We want to find, among 8 crystals that contain selenium, one whose Fermi velocity is 4.00 ×10⁵ m/s to within 0.10 ×10⁵ m/s. Each candidate is calculated in turn with PBEsol in GPAW 26.7.0 with local orbitals.

We already have the mean atomic mass for all candidates, and it is listed here.

```
candidate    structure  mean atomic mass (u)
WSe3         ReO3 type                105.19
MnSe         NiAs type                 66.95
Mn2SeS           P-6m2                 55.23
GaAgTeSe          P3m1                 96.04
Mn2TeSe          P-6m2                 79.11
CdSnSe2         P4/mmm                 97.27
HgSnTeSe        P4/mmm                131.47
AgSe       zinc blende                 93.42
```

To pick candidates, we rely on what earlier results for crystals that contain selenium show: those with a higher mean atomic mass mostly also have a higher Fermi velocity.

The search begins with CdSnSe2, at 7.28 ×10⁵ m/s. Because the result is too high, we choose Mn2SeS next, whose mean atomic mass of 55.23 u is lower. Its value is 2.96 ×10⁵ m/s. A straight line through the last two results puts the target at a mean atomic mass of about 65.35 u. Of the remaining candidates, MnSe comes nearest with 66.95 u, and it gives 3.95 ×10⁵ m/s. For MnSe we obtain 3.95 ×10⁵ m/s, close enough to 4.00 ×10⁵ m/s, and the search stops after three runs.